# Tuning the maximum zone-centre phonon frequency without LO shift of LaRuSi (P4/nmm) by biaxial strain in the (001) plane

At which biaxial strain in the (001) plane does the maximum zone-centre phonon frequency without LO shift of LaRuSi (P4/nmm) come to 386.55 cm⁻¹, within 0.70 cm⁻¹? The question is addressed by calculations with PBEsol, carried out in VASP 6.6.1. Calculations are available only at -4.5, -3, -1.5 and 0 %, so the question can be answered only for these settings.

A first calculation is made at 0 % and gives 359.61 cm⁻¹. Because the opening run at the extreme end of the range already produced a value below the target, the search could move in one direction only. At -1.5 % the result was 376.60 cm⁻¹. According to a linear estimate from the last two runs, the target lies at about -2.4 %. A run at the nearest available setting, -3 %, gives 384.93 cm⁻¹. The direction of the last step was correct, but the target was not reached. Continuing to -4.5 % gives 386.80 cm⁻¹. With this value inside the tolerance, no further runs are needed. From interpolation between the runs, a value of exactly 386.55 cm⁻¹ is expected at about -4.30 %.